Search among crystals of three elements for a target transverse speed of sound

Among 11 crystals of three elements, we looked for a transverse speed of sound of 4.26 km/s to within 0.10 km/s, calculating one candidate at a time with PET-OMAD-S in UPET 0.3.1. The candidates and their already known mean atomic masses were as follows.

| candidate | mean atomic mass (u) |
|---|---|
| PdPtSi (Amm2) | 109.86 |
| ScNiBi (half-Heusler) | 104.21 |
| Rb3LiI4 (Pm-3m) | 96.37 |
| NbWMo2 (P2/m) | 117.16 |
| BaAl2Ga2 (Cmm2) | 66.15 |
| Ti3MoN2 (Imm2) | 44.59 |
| Pb4TeSe3 (Pm-3m) | 149.16 |
| Mg3ZnSe4 (P-43m) | 56.77 |
| VMo4Si10 (I4/mmm) | 47.71 |
| Sc5InN6 (P-3m1) | 35.30 |
| InBAs2 (R3m) | 68.87 |

The choice followed earlier results for crystals of three elements, in which a higher mean atomic mass was mostly accompanied by a lower transverse speed of sound.

We started with Sc5InN6, which gave 5.09 km/s. Since the result was too high, we chose Mg3ZnSe4, with a higher mean atomic mass (56.77 u). Its result was 2.04 km/s. Joining the last two results by a straight line gave a mean atomic mass of about 41.14 u. We took Ti3MoN2, the nearest remaining candidate at 44.59 u, and got 3.97 km/s. The search was closed after three runs without finding a suitable crystal. To reach 4.26 km/s, the mean atomic mass would have had to lie between 35.30 u and 44.59 u, going by the rule and the results obtained. The untried candidates all fell outside this range. The closest value recorded was 3.97 km/s, for Ti3MoN2.